Matching a set minimum direct gap across crystals of space group C2/c

The search covers 11 crystals of space group C2/c. Its aim is a minimum direct gap of 2.1 eV, within 0.1 eV. Each step is one calculation with PBEsol in VASP.

Earlier calculations give the mean nearest-neighbour distance of each candidate. The table lists these values.

```
candidate  mean nearest-neighbour distance (Å)
KFeS2                                   2.4363
Y2GeO5                                  1.9184
BiSbO4                                  2.0200
LiInSi2O6                               1.7124
Ba2TeO5                                 2.1079
In2O3                                   2.0867
Ga2O3                                   1.8624
Al2O3                                   1.7914
Ba2CdO3                                 2.2973
CdSi2SnO6                               1.7565
CO2                                     1.3733
```

The choice of candidate follows a rule for crystals of space group C2/c. In earlier results, a larger mean nearest-neighbour distance mostly came with a smaller minimum direct gap.

Candidate one is Ba2TeO5. The calculated value is 2.4 eV.

The value is too high. The search moves to a larger mean nearest-neighbour distance. For Ba2CdO3, with 2.2973 Å, the result is 2.1 eV.

This crystal is the one that was looked for.